At which number of layers does the electron affinity of MoTe2 (P6_3/mmc) come to 4.20 eV, within 0.01 eV? Calculations with LDA+SOC in GPAW 26.7.0 answer this. The crystal structures come from an earlier relaxation with a different method, rev-vdW-DF2. Only the settings 1, 2, 3 and 4 layers are available for this search.

Starting at 2 layers, the calculation gives 4.13 eV. The value is too low, and a single run gives no direction, so the next run uses 4 layers. It yields 4.24 eV. The target lies between the results at 2 layers and 4 layers, so the next run uses 3 layers, which lies between them. It gives 4.20 eV. This lies within the tolerance, so the search stops here.